**Screening of crystals of two elements for a target density**

Which of 11 crystals of two elements has a density of 8.36 g/cm³, within 0.40 g/cm³? Candidates were calculated one at a time using PBEsol in SIESTA 5.4.2. Known values of the mean atomic mass for the candidates are tabulated below.

| candidate | structure | mean atomic mass (u) |
|---|---|---|
| PdBi | Cmc2_1 | 158 |
| MgPb3 | Cu3Au type | 161 |
| TiAu | P4/nmm | 122 |
| Li3Mg | Fm-3m | 11 |
| Zn2Al5 | C2/m | 38 |
| Sn4Pb | I-4m2 | 136 |
| LiPb | CsCl type | 107 |
| NbW | Cmmm | 138 |
| Mg3Cd | P6_3/mmc | 46 |
| SnAs | rock salt | 97 |
| TiW6 | Fmmm | 164 |

The candidates were ordered using a trend found in earlier results for crystals of two elements: those with a higher mean atomic mass mostly had a higher density.

1. Run one was done for MgPb3 and gave 9.47 g/cm³.
2. With the result too high, the search moved to a lower mean atomic mass: PdBi (158 u), which gave 12.36 g/cm³.
3. With PdBi, the value moved away from the target even though the mean atomic mass suggested otherwise. The search continued with this in mind. Since the value exceeded the target, LiPb was chosen for its lower mean atomic mass of 107 u. The result was 8.12 g/cm³.

The result met the target of 8.36 g/cm³ within the tolerance, so this was the crystal being sought.